Our question is this: which biaxial strain in the (100) plane brings the density of AuPdBi8 (C222) to 11.82 g/cm³, to within 0.02 g/cm³? To find out, we run calculations with PBEsol in VASP 6.6.1. The available settings are -3, -2, -1 and 0 %, and runs can only be done at these values.

We start at 0 % and get 11.60 g/cm³.

Our result is too low, so we need to move the setting. We know that stretching a crystal usually lowers its density. That points us to -2 %, which gives 11.82 g/cm³. This falls within the tolerance, so the search is finished.